The strain normal to the plane of WSe2 (P6_3/mmc) depends on the biaxial strain in the (0001) plane. We seek the setting that gives -0.4 %, within 0.1 %, using calculations with PBE+D3(BJ) in GPAW. The admissible settings for a run are -2, -1, +1 and +2 %. No other values can be treated.

The calculation at -2 %, our starting point, gives 0.8 %. As the value found so far is too high and a crystal that is stretched in a plane usually gets thinner across it, the search continues with -1 %. The result at this setting is 0.4 %.

Drawing a straight line through the two most recent points, we expect the target at roughly +1.0 %. The closest setting we can use is +1 %. It gives -0.4 %. This value is close enough to -0.4 %, and the search is complete after three runs.